### The biaxial strain in the (0001) plane at which Al5Sb4As (R3m) reaches a given density

The question here is what biaxial strain in the (0001) plane brings the density of Al5Sb4As (R3m) to 4.03 g/cm³, within 0.01 g/cm³. Runs with PET-OMat-S in UPET are used to find it. The data set contains runs for -2, -1, 0, +1 and +2 %, and for no other settings.

The search starts at 0 %, where the result is 4.01 g/cm³. At this point the value is too low. The search continues on the side given by the fact that stretching a crystal usually lowers its density, which leads to -2 % and a result of 4.13 g/cm³.

With the target somewhere between the results at -2 % and 0 %, the next setting is -1 %, and the result is 4.07 g/cm³. The search ends without a match. Of the available settings, -1 % and 0 % are neighbours, and their results fall on either side of 4.03 g/cm³. Neither lies within the tolerance. The nearer one is 0 %, at 4.01 g/cm³. Interpolating linearly between them gives about -0.3 % for the target.